**Finding the biaxial strain in the (001) plane that gives Hf3TiN4 (I4/mmm) a chosen density**

Using PBE in VASP 6.6.1, we look for the biaxial strain in the (001) plane at which Hf3TiN4 (I4/mmm) has a density of 11.36 g/cm³, give or take 0.03 g/cm³. The workflow can run calculations only at -1.2, 0, +1.2 and +2.4 %.

The first run, at 0 %, gives 11.81 g/cm³. The current value is too high. Since stretching a crystal usually lowers its density, the next setting has to lie on the side that corrects this, which is +1.2 %. It gives 11.59 g/cm³. Fitting a straight line to the last two runs places the target at about +2.5 %. We take +2.4 %, the nearest available setting, which yields 11.37 g/cm³. Since this is close enough to 11.36 g/cm³, within the tolerance, no further runs are needed. The search took three runs in total.

Here is the full list of runs, kept in the same order as they were made.

| strain (%) | density (g/cm³) |
|---|---|
| 0 | 11.81 |
| 1.2 | 11.59 |
| 2.4 | 11.37 |